### Biaxial strain in the (110) plane as a means of setting the band gap of AlBP2 (P-4m2)

This study seeks the biaxial strain in the (110) plane that brings the band gap of AlBP2 (P-4m2) to 0.48 eV, within 0.01 eV, by means of LDA calculations with CP2K. Calculations could be carried out only at -2.25, -1.5, -0.75 and 0 %.

The search starts at 0 % and returns 0.55 eV. A result that is too high at the outermost setting leaves only one direction open. The subsequent run therefore used -0.75 %, for which the value was 0.49 eV. This falls within the tolerance, and the search is accordingly concluded.